I wanted to find which of 11 crystals that contain lead has a bulk modulus of 27.4 GPa, within 1.0 GPa, calculating the bulk modulus for one candidate at a time with PET-OMAD-S in UPET 0.3.1. The table below gives the volume per atom of each candidate, taken from earlier calculations.

```
candidate             volume per atom (Å³)
CdPb3Te4 (R-3m)                      31.70
Ge7Sn3Pb2 (Cm)                       28.55
Mg8GePb3 (Pm-3m)                     25.22
Ca3PbS4 (Pm-3m)                      23.36
CdPbAs2 (Aem2)                       29.53
Ca2Pb (antifluorite)                 35.54
NaPb (P4/mmm)                        27.38
Sn3PbTe4 (Pm-3m)                     31.65
MgPb3Se2S2 (Cm)                      24.97
GeSn3Pb3 (Cm)                        35.54
Ag3Pb3AsP2 (P-6)                     21.24
```

I guide the choice by a trend seen in earlier results for crystals that contain lead: those with a larger volume per atom mostly have a lower bulk modulus.

My first calculation was for CdPb3Te4. It gave 42.6 GPa. To bring the value down, I picked Ca2Pb, with a larger volume per atom (35.54 Å³), and got 26.8 GPa. This crystal is the one I was looking for.